Among 12 crystals of space group C2 that contain nitrogen, one with a minimum direct gap of 2.2 eV, within 0.1 eV, was sought. Candidates were calculated one after another with PBE in VASP 6.6.1. Values of mean nearest-neighbour distance for all candidates were available from earlier calculations and are tabulated below.

| candidate | mean nearest-neighbour distance (Å) |
|---|---|
| AlInN2O8 | 1.477 |
| Si3Ge3N8 | 1.773 |
| Al3B5N8 | 1.539 |
| ScInN2 | 2.267 |
| LiScN2O7 | 1.482 |
| MgGeSn2N4 | 2.044 |
| AlGaN2O8 | 1.458 |
| Ga3In2N5 | 2.014 |
| ScGaN2 | 2.144 |
| Mg2SiSnN4 | 1.907 |
| ScAlN2 | 2.082 |
| YSc2Al2InN6 | 2.141 |

Among crystals of space group C2 that contain nitrogen, a larger mean nearest-neighbour distance had mostly gone with a smaller minimum direct gap in earlier results. The search used this as a guide, within crystals of space group C2 that contain nitrogen only.

Candidate 1, ScGaN2, gave a minimum direct gap of 1.8 eV. Too low. A smaller mean nearest-neighbour distance was sought, and Ga3In2N5, at 2.014 Å, gave 0.5 eV. The rule of thumb failed for Ga3In2N5, whose result lay further from the target. The mean nearest-neighbour distance was therefore not the whole story, and the search proceeded. Since the value fell short of the target, AlInN2O8 was chosen for its smaller mean nearest-neighbour distance of 1.477 Å. Its result was 3.3 eV. The last two results, joined by a straight line, pointed to a mean nearest-neighbour distance of about 1.688 Å. Among the remaining crystals, Si3Ge3N8 was closest at 1.773 Å, giving 2.8 eV. The result lay above the target. The next candidate, Mg2SiSnN4, had a larger mean nearest-neighbour distance (1.907 Å) and gave 2.2 eV. The match was found here, after five runs.